### Finding the biaxial strain in the (100) plane that gives TaNb3C2N2 (C2/m) a target mean nearest-neighbour distance

For TaNb3C2N2 (C2/m), we search for the biaxial strain in the (100) plane that gives a mean nearest-neighbour distance of 2.2062 Å within 0.0007 Å, using SevenNet-0 in SevenNet. A run is possible at 0, +1.5, +3 and +4.5 %, and at no setting in between or beyond.

We start at 0 % and obtain 2.1957 Å.

Because the value is too low and stretching a crystal usually moves its atoms apart, the search chooses +3 % next. That run returns 2.2045 Å.

The value moves toward the target without reaching it. We continue to +4.5 % and obtain 2.2081 Å.

The search ends without a match. The target of 2.2062 Å lies between the results for the neighbouring settings +3 % and +4.5 %, yet both miss the tolerance. Of the two, +3 % comes closest with 2.2045 Å. Linear interpolation puts the target at roughly +3.7 %.